Finding a wanted bulk modulus among crystals of space group Immm

Which of 10 crystals of space group Immm has a bulk modulus of 225.8 GPa, within 8.0 GPa? To answer this, the bulk modulus is computed with PET-MAD-S 1.6, using UPET, for one candidate at a time.

From earlier calculations, the mean nearest-neighbour distance is known for every candidate. The values are shown below.

| candidate | mean nearest-neighbour distance (Å) |
|---|---|
| Al2InN3 | 2.0391 |
| HfTa2C3 | 2.2405 |
| Sc2InN3 | 2.2430 |
| VMo3 | 2.6908 |
| Ti2NbN3 | 2.1145 |
| Zr2NbCN2 | 2.2650 |
| Sc2AlN3 | 2.1142 |
| Sc2GaN3 | 2.1649 |
| Pb3Se2S | 3.0300 |
| MgHg2TeSe2 | 2.8441 |

Earlier results for crystals of space group Immm show that those with a larger mean nearest-neighbour distance mostly have a lower bulk modulus. This guides the choice of candidates.

1. The first candidate is HfTa2C3, whose bulk modulus comes out as 246.0 GPa.
2. The result lies above the target, so the search turns to Zr2NbCN2, whose mean nearest-neighbour distance of 2.2650 Å is larger. Its calculated value is 221.0 GPa.

This crystal meets the target of 225.8 GPa within the tolerance, and the search ends after two runs.